The transverse speed of sound of MoSi2 (I4/mmm) should come to 5.064 km/s, within 0.006 km/s. The pressure that achieves this is sought with PET-OMAD-S in UPET 0.3.1. The available settings are 0, 1.5, 3, 4.5 and 6 GPa, and nothing in between can be run.

The first run, at 0 GPa, gives 5.003 km/s.

Already at an end of the range, the first run gave a value that is too low. That leaves settings on one side only. Next is 3 GPa, which gives 5.068 km/s.

Here the search ends, since the result is within the tolerance.

Between the runs, exactly 5.064 km/s would fall near 2.82 GPa.